One candidate at a time, calculations with MACE-MPA-0 in MACE determine the maximum zone-centre phonon frequency without LO shift until one of 10 crystals that contain scandium gives 206.03 cm⁻¹ within 30.00 cm⁻¹. For each candidate, the volume per atom is already known from earlier calculations:

```
candidate	volume per atom (Å³)
LaScB6C6 (R3m)	9.6
LuScTi2O6 (P-3m1)	12.1
Y2Sc3N5 (C2/m)	12.9
ScIn2BN4 (C2/m)	11.2
Sc2GaCo (P4/mmm)	17.0
LaScO3 (P-3m1)	13.9
Sc2In3B3N8 (Pm)	11.4
YSc3N (Pm-3m)	19.8
ScIn2BN4 (P3m1)	13.3
ScCrAu2O4 (P-3m1)	13.4
```

The search relies on a trend from earlier results for crystals that contain scandium: where the volume per atom is larger, the maximum zone-centre phonon frequency without LO shift is mostly lower.

1. The search starts with ScCrAu2O4, whose maximum zone-centre phonon frequency without LO shift comes out at 628.10 cm⁻¹.
2. The value is too high, so Sc2GaCo, with a larger volume per atom of 17.0 Å³, comes next and gives 218.05 cm⁻¹.

The crystal therefore fits the target, which ends the search.